Calculations with PBEsol in VASP were used to find the pressure at which ScPdSb (half-Heusler) has an isotopically pure lattice thermal conductivity at 300 K of 15.6 W/(m K), within 0.3 W/(m K). Calculations are available only at 0, 1.5, 3 and 6 GPa.

We started at 6 GPa and obtained 20.6 W/(m K). The search began at an extreme setting. That run gave a value above the target. All remaining candidates therefore lie on one side. The next run, at 3 GPa, gives 16.9 W/(m K). A straight line through the last two runs reaches the target at about 1.9 GPa. The nearest available setting is 1.5 GPa, which gave 15.6 W/(m K). This meets the tolerance. In total, the search required three runs.